For Ge2N2O (Cmc2_1), I searched for the biaxial strain in the (001) plane that gives a density of 4.426 g/cm³ within 0.010 g/cm³, using calculations with PET-OMAD-S in UPET 0.3.1. I could only run the calculations at 0, +1, +2 and +3 %.

For a starting point I chose 0 %. This gave 4.548 g/cm³. Because stretching a crystal usually lowers its density, and my value was too high, I tried +1 % next and obtained 4.468 g/cm³. The last step went the right way but not far enough, so I went further on to +2 %. This gave 4.395 g/cm³. So the search ended here. The settings +1 % and +2 % are next to each other, and their results bracket 4.426 g/cm³ without either being close enough. I report +2 % as the closest, with 4.395 g/cm³. Drawing a straight line between the two results, I estimate that the target would be reached at about +1.6 %.